I search 13 crystals of two elements for an electronic permittivity of 4.488 ± 0.100, calculating one candidate after another with LDA in VASP. For each candidate, the minimum direct gap is already known from earlier calculations:

```
candidate    structure  minimum direct gap (eV)
Lu2O3            P-3m1                     4.48
MgO              Pm-3n                     2.85
SnF2          fluorite                     3.25
HfO2          P4_2/mnm                     3.87
Y2O3             P-3m1                     4.65
GaN           wurtzite                     2.11
SrSe         rock salt                     2.48
TiO2          P4_2/mnm                     1.81
MgTe       zinc blende                     2.39
LiO           P6_3/mmc                     2.21
SrF2          fluorite                     6.99
TiO2            P3_221                     3.51
CsCl         CsCl type                     4.97
```

Guide for the choice: in earlier results for crystals of two elements, crystals with a larger minimum direct gap have mostly had a lower electronic permittivity. I start with HfO2, which gives 4.757. Above the target, so the next candidate should have a larger minimum direct gap. Lu2O3, at 4.48 eV, gives 4.397. This crystal fits the requirement. Search complete.